The task is to find, among 11 crystals of space group R-3m, a crystal with a longitudinal speed of sound of 5.196 km/s, within 0.100 km/s. The longitudinal speed of sound is computed for one candidate after another, using MACE-MPA-0 in MACE.

Before starting, we collect the volume per atom of each candidate. These results come from earlier calculations and appear in the table below.

\begin{tabular}{lr}
\hline
candidate & volume per atom (Å³) \\
\hline
In2CN & 13.5 \\
AgSnBi & 30.2 \\
Rh3Pb2Te2 & 22.5 \\
ZrV4N5 & 9.3 \\
TiTaN2 & 10.1 \\
Al4NiRhMo2 & 13.8 \\
Ge2SeS & 21.4 \\
Mn2GaCdNi4 & 13.1 \\
MgZn4O5 & 10.1 \\
CoNiSi2Ge2 & 14.3 \\
Mg6Sb3As & 28.4 \\
\hline
\end{tabular}

We can use a trend found in earlier results for crystals of space group R-3m. In these crystals, the longitudinal speed of sound is mostly lower where the volume per atom is larger. That guides our choice. A first calculation for Al4NiRhMo2 yields a longitudinal speed of sound of 5.967 km/s. We are above the target. We therefore move to a larger volume per atom. The candidate Ge2SeS has 21.4 Å³ and gives 4.680 km/s. Too low. Next comes CoNiSi2Ge2, with a smaller volume per atom of 14.3 Å³. It yields 5.899 km/s. Step one is to fix the range. By the search rule and the results so far, the volume per atom of the wanted crystal lies between 14.3 Å³ and 21.4 Å³. Step two is to compare the untried candidates with this range. No candidate falls within it. The closest result stays with Ge2SeS, at 4.680 km/s.